r2SCAN calculations in the unnamed plane-wave code, one candidate at a time, are used to find which of 12 crystals of 5 elements reaches an effective hole mass of 1.792 mₑ within 0.020 mₑ.

Previously calculated band gaps of the candidates are given below.

| candidate | structure | band gap (eV) |
|---|---|---|
| Al2GaInSbP3 | P1 | 1.1 |
| La2HSeSF | P-6m2 | 2.3 |
| AlGa2In3As3P3 | P31c | 0.6 |
| Al2B4Sb2As3P | Cm | 0.7 |
| Li2YSbTe2Se2 | P2/m | 0.9 |
| Al2In4SbAs3P2 | P1 | 0.8 |
| Al3GaCd4As4S4 | R3m | 1.6 |
| Y4Cu4Se3SO4 | I4mm | 1.8 |
| Al2Ga2InSb4As | C2 | 0.6 |
| GaCd2AgSeS3 | Cm | 1.3 |
| Zr4Hf2Ni3Pt3Ge6 | P-4m2 | 0.5 |
| Zn3Al3Sb2AsSe3 | Cm | 1.0 |

The choice is guided by earlier results for crystals of 5 elements: those with a larger band gap mostly have a larger effective hole mass.

The calculation begins with Al3GaCd4As4S4 and yields 0.253 mₑ. To raise the result, the next candidate has a larger band gap: La2HSeSF at 2.3 eV, yielding 1.805 mₑ. The search stops here: this is the crystal sought.